## Progress on screening crystals of four elements by transverse speed of sound

This search goes through 12 crystals of four elements looking for a transverse speed of sound of 3.4 km/s, within 0.1 km/s. We run MACE-MPA-0+D3(BJ) in MACE 0.3.16 on one candidate at a time. We already have the mean nearest-neighbour distance for all candidates from earlier work, as follows.

```
candidate     structure  mean nearest-neighbour distance (Å)
Y2TaNbO8             P2                                1.988
Sc3SbTe4Se2          Pm                                2.805
Ba3Zr2SnO9       P4/mmm                                2.269
Mg6SiGeSn          Imm2                                2.741
CsRbMnF6          F-43m                                2.135
MgZnAl4O8         F-43m                                1.927
KNa5Sb2O8            P2                                2.138
InAgTeS              C2                                2.607
La2TiBiO6            R3                                2.111
MgZnHgTe3            Cm                                2.704
Al4As2PN            I-4                                2.122
Zr3Hf3Si2O16       F222                                1.904
```

We lean on earlier results for crystals of four elements, in which a larger mean nearest-neighbour distance mostly goes together with a lower transverse speed of sound.

We began with CsRbMnF6, whose transverse speed of sound comes out at 1.9 km/s. The value is too low, so we went for Zr3Hf3Si2O16, which has a smaller mean nearest-neighbour distance of 1.904 Å. It gives 3.5 km/s. That does it. Zr3Hf3Si2O16 gives 3.5 km/s, which meets the target of 3.4 km/s, after two runs in total.